### Which of the aluminium vacancies has the defect formation energy we need

I looked for one of 10 aluminium vacancies with a defect formation energy of 2.954 eV within 0.300 eV, calculating the candidates one by one with PBE in VASP 6.6.1. From earlier calculations, the outward shift of the neighbours of each candidate is as follows:

```
candidate,crystal structure,defect,mean outward shift of neighbours (Å)
Al4PN3,Pm,"Al vacancy (site 1 of 4), +1.5% biaxial strain in the (001) plane, cell of 31 atoms",0.243
AlGaIn2N4,Cm,"Al vacancy, cell of 31 atoms",0.356
Nb2AlC,P6_3/mmc,"Al vacancy, −0.75% biaxial strain in the (0001) plane, cell of 31 atoms",-0.013
MgAl2O4,spinel,"Al vacancy, cell of 27 atoms",0.208
Al6PN5,Cm,"Al vacancy (site 2 of 6), cell of 35 atoms",0.203
Al5AgS8,F-43m,"Al vacancy (6-fold site), cell of 27 atoms",0.032
TiAl5CoMo,P4/mmm,"Al vacancy (next to 8 Al and 4 Mo), cell of 31 atoms",-0.040
GaAlN2,P3m1,"Al vacancy, cell of 35 atoms",0.247
Al5Cu3,Pmm2,"Al vacancy (site 2 of 4), cell of 31 atoms",-0.052
Al2In3P5,R3m,"Al vacancy (site 2 of 2), cell of 29 atoms",-0.001
```

I chose candidates with one trend in mind: in earlier results for aluminium vacancies, those with a larger outward shift of the neighbours tend to have a higher defect formation energy.

The first candidate was the Al vacancy in MgAl2O4, with a defect formation energy of 11.644 eV. With the result too high, I turned to the Al vacancy in Al5Cu3, which has a smaller outward shift of the neighbours (-0.052 Å), and obtained 0.238 eV. A linear estimate from the last two points suggests an outward shift of the neighbours of roughly 0.010 Å. The closest remaining candidate is the Al vacancy in Al2In3P5 at -0.001 Å, which gave 4.746 eV. Fitting a straight line to the last two results gives an outward shift of the neighbours of -0.021 Å or so for the target. Among the rest, the Al vacancy in Nb2AlC is closest at -0.013 Å, and its value came to 3.252 eV. This crystal fits the target, so no further candidates needed checking.